This section follows a search for the strain along [111] under uniaxial stress that gives BP (zinc blende) a band gap of 1.59 eV, within 0.03 eV, the band gap being calculated with G0W0@PBE in VASP 6.6.1. It should be said that the structures were not relaxed in these calculations but had been relaxed beforehand with PBEsol. Only the settings -4.5, -3, -1.5 and 0 % are open to calculation, which means that the value in question has to be located within this fixed set.

At -4.5 %, the starting point, the result is 1.34 eV. The search began at an end of the available settings, where the result proved too low. With every remaining option on the opposite side, the natural next step was -3 %, and it produced 1.59 eV. The result falls within the tolerance of the target, and the search is complete after two runs.